# Screening crystals that contain phosphorus by their volume per atom

Here we search 13 crystals that contain phosphorus for one whose volume per atom comes to 12.900 Å³ within 0.600 Å³. Calculations with PBEsol+D3(BJ) in Quantum ESPRESSO 7.5 are run for one candidate at a time. The mean atomic mass is already known for every candidate and is listed in the table below.

```
candidate    structure  mean atomic mass (u)
AuSi2P3           Imm2                    58
Al2InP2N          P3m1                    41
B3As2P            Imm2                    36
P3N5              Imm2                    20
BP         zinc blende                    21
BP            wurtzite                    21
AlPN2            P-6m2                    21
AlInAsP           Pmm2                    62
AlInP2            P3m1                    51
B2PN                Cm                    17
BPO4               I-4                    18
Al2AsP            P3m1                    40
InP        zinc blende                    73
```

For crystals that contain phosphorus, earlier results show that the mean atomic mass and the volume per atom mostly rise together, so that a higher mean atomic mass goes with a larger volume per atom. We used this trend to pick the next candidate. First we calculate AuSi2P3, which gives 18.410 Å³. That lies above the target, so we move to Al2InP2N, which has a lower mean atomic mass of 41 u. The calculation gives 17.959 Å³. Since we are above the target, we look for a lower mean atomic mass. For BP (zinc blende) it is 21 u, and the result is 11.306 Å³. The result is below the target. Following the rule of thumb, we turn to a higher mean atomic mass and try B3As2P (36 u), which gives 12.629 Å³. This crystal fulfils the target of 12.900 Å³. It is the one we were looking for, found after four runs.